# ZrHf2O6 (I4/mmm): finding the pressure that gives the wanted density

For ZrHf2O6 (I4/mmm), which pressure gives a density of 9.574 g/cm³? A result within 0.020 g/cm³ counts. We find out with PBEsol in VASP 6.6.1. Keep the available settings in mind. They are 0, 4, 8 and 12 GPa, and nothing in between.

At 0 GPa, the first run gives 9.435 g/cm³. With the value too low, we look to what we know: pressure raises the density. This points to 8 GPa, which gives 9.706 g/cm³.

The linear estimate from the last two runs is about 4.1 GPa. The nearest setting is 4 GPa. There we get 9.573 g/cm³. The search ends here, after three runs, since this result meets the target within the tolerance.